The task is to find, among 14 crystals of space group Pm that contain selenium, one whose density equals 8.32 g/cm³ to within 0.10 g/cm³. Candidates are calculated one after another with rev-vdW-DF2, using VASP 6.6.1. The table below gives the known mean atomic mass of every candidate.

| candidate | mean atomic mass (u) |
|---|---|
| Sb3As5Se12 | 84 |
| W3MoTe2Se2S4 | 99 |
| Nb2W2Te7Se | 127 |
| Zr4Te5SeS2 | 95 |
| WMoSe4 | 99 |
| Pt2Se3S | 110 |
| Pb4TeSe2S | 143 |
| ReMo3Se3S5 | 73 |
| Fe6Se5S | 63 |
| TiMoTeSe2S | 77 |
| ZrWMo2Te6Se2 | 116 |
| Mo4Te3Se5 | 97 |
| Ge4TeSe3 | 82 |
| TiSnSe3S | 73 |

Among crystals of space group Pm that contain selenium, previous calculations indicate that a higher mean atomic mass usually goes with a higher density. This trend informs which candidate to examine next.

The first candidate is Ge4TeSe3, whose density comes out as 5.50 g/cm³. Since the value is too low, the next candidate should have a higher mean atomic mass. Nb2W2Te7Se, with 127 u, gives 8.31 g/cm³. Nb2W2Te7Se, with 8.31 g/cm³, is the crystal sought, found after two runs.